To find out which biaxial strain in the (001) plane brought the strain normal to the plane of MnPt3O8 (C2/m) to 1.8 % (within 0.2 %), I did a series of calculations in VASP with PBE. I was limited to runs at -1.5, -0.75, +0.75 and +1.5 %, so no intermediate settings were tried.

Starting at +0.75 %, I got -0.9 %. Since a crystal that is stretched in a plane usually gets thinner across it and the current value was too low, the next run went to -0.75 %. That run gave 0.9 %. A linear estimate from the previous two points gave about -1.50 %. I ran the nearest available setting, -1.5 %, which gave 1.8 %. The result was within the tolerance, which ended the search after three runs.